We look for the biaxial strain in the (001) plane that brings the strain normal to the plane of Co2Ni2Si3Ge (Pm) to -1.177 %, with a tolerance of 0.300 %. Each run uses PBE in VASP 6.6.1. Only the settings -3, -1.5, +1.5 and +3 % are available for runs.

Run one uses -3 % and returns 3.028 %. So far the result is too high. We know that a crystal that is stretched in a plane usually gets thinner across it. This tells us which side to search, and the next run uses +1.5 %, which gives -1.370 %. The value is within the tolerance, and the search ends after two runs. Exactly -1.177 % corresponds to about +1.30 %, interpolated between the runs.